# Finding a crystal with a target band gap among films with (11-20) faces that contain chlorine

Here the search runs over crystals, not settings: 9 films with (11-20) faces that contain chlorine, each calculated in turn with PBEsol in VASP, until one has a band gap of 1.7 eV within 0.1 eV.

Each candidate's mean nearest-neighbour distance is known from earlier calculations and is shown below.

| candidate | crystal structure | film | mean nearest-neighbour distance (Å) |
|---|---|---|---|
| Li2BrCl(11-20) | – | 8 Å, Cl at the surface | 2.336 |
| LuYPCl(11-20) | R3m | 7.8 Å | 2.661 |
| La2CCl(11-20) | R-3m | 7.6 Å | 2.549 |
| Mg2PCl(11-20) | P-6m2 | 11.2 Å | 2.534 |
| Ag2BrCl(11-20) | R-3m | 5.9 Å | 2.702 |
| LuScPCl(11-20) | R3m | 7.6 Å | 2.581 |
| Cd2AsCl(11-20) | P3m1 | 4.4 Å | 2.526 |
| MgCdAsCl(11-20) | P3m1 | 6.6 Å | 2.488 |
| Li3AgPCl(11-20) | R3m | 7.1 Å | 2.405 |

For films with (11-20) faces that contain chlorine, earlier results suggest that the band gap is mostly smaller when the mean nearest-neighbour distance is larger. We let this guide the search.

The first candidate is LuYPCl(11-20), with a band gap of 0.0 eV. This lies below the target. A crystal with a smaller mean nearest-neighbour distance comes next, namely La2CCl(11-20) (2.549 Å), and the result is 0.0 eV. Too low. We pick a crystal with a smaller mean nearest-neighbour distance, Li3AgPCl(11-20) (2.405 Å), and get 1.8 eV. This crystal meets the target within the tolerance, and the search ends after three runs.